The question here is at which biaxial strain in the (0001) plane the strain normal to the plane of InAlN2 (P3m1) reaches 0.50 %, within 0.09 %. I answer it with calculations using r2SCAN+rVV10 in VASP 6.6.1. For reference, the settings that can be run are -1.5, -0.75, +0.75 and +1.5 %. Values in between cannot be computed directly.

I start at -1.5 %, which gives 0.87 %. The value so far is too high. Since a crystal that is stretched in a plane usually gets thinner across it, the next run moves to -0.75 %, which gives 0.45 %. That is close enough to the target of 0.50 %, and the search stops after two runs. By interpolation, the value would be exactly 0.50 % near -0.839 %.